The pressure at which the Fermi velocity of ZnSe (rock salt) reaches 5.122 ×10⁵ m/s, within 0.020 ×10⁵ m/s, was sought by calculations at the PBEsol level with the unnamed code. No runs can be carried out except at 0, 2, 4 and 8 GPa.

Initially, 8 GPa was used, and 5.286 ×10⁵ m/s was obtained. A value above the target was obtained in the first run, which used a setting at one end of the range. The search is therefore continued on the one remaining side, with 2 GPa. The result is 5.012 ×10⁵ m/s. The last two results, joined by a straight line, place the target at about 4.4 GPa. At 4 GPa, the nearest setting available, 5.110 ×10⁵ m/s was obtained. The tolerance is met, and the search is concluded with three runs in total.